The following question is considered: which of 8 crystals that contain fluorine has a density of 2.9 g/cm³, within 0.1 g/cm³? The density is obtained with PET-OMAD-S in UPET, one candidate after another.

The table below lists the known mean atomic mass of each candidate.

```json
[
  {"candidate": "BaPbF4", "structure": "P4/mmm", "mean atomic mass (u)": 70.1},
  {"candidate": "Na2LiScF6", "structure": "Fm-3m", "mean atomic mass (u)": 21.2},
  {"candidate": "Na4HF3", "structure": "Pm-3m", "mean atomic mass (u)": 18.7},
  {"candidate": "Tl2SiF6", "structure": "Fm-3m", "mean atomic mass (u)": 61.2},
  {"candidate": "NaTl2RhF6", "structure": "Fm-3m", "mean atomic mass (u)": 64.9},
  {"candidate": "KTlF3", "structure": "Fm-3m", "mean atomic mass (u)": 60.1},
  {"candidate": "Na4IF3", "structure": "Pm-3m", "mean atomic mass (u)": 34.5},
  {"candidate": "GaInF6", "structure": "R-3", "mean atomic mass (u)": 37.3}
]
```

Among crystals that contain fluorine, earlier results indicate that the density is mostly higher where the mean atomic mass is higher. The candidates are selected with this in mind.

The search begins with Tl2SiF6, and its density is found to be 6.1 g/cm³.

This result is too high, so a crystal with a lower mean atomic mass is taken next: Na2LiScF6, with a mean atomic mass of 21.2 u. It gives 2.8 g/cm³.

The result lies within the tolerance of the target, so this is the crystal that was looked for, and the search is concluded after two runs.